The question is this. At what share of O replaced by Cl does the maximum gap near the Fermi level of Al2Ga2SnO8 (C2/m) reach 2.50 eV, within 0.04 eV? We answer it with PBEsol calculations in the unnamed code. The available settings are 0, 2.5, 4.17 and 6.25 %. No others can be run.

The first run is at 0 %. It gives 2.89 eV. Starting at an extreme setting gave a value that was too high. Only one direction is now open. The next run uses 2.5 % and returns 2.65 eV. A linear estimate from the last two points puts the target near 4.1 %. We run at 4.17 %, the closest setting on offer, and get 2.48 eV. The result falls within the tolerance. No further runs are needed.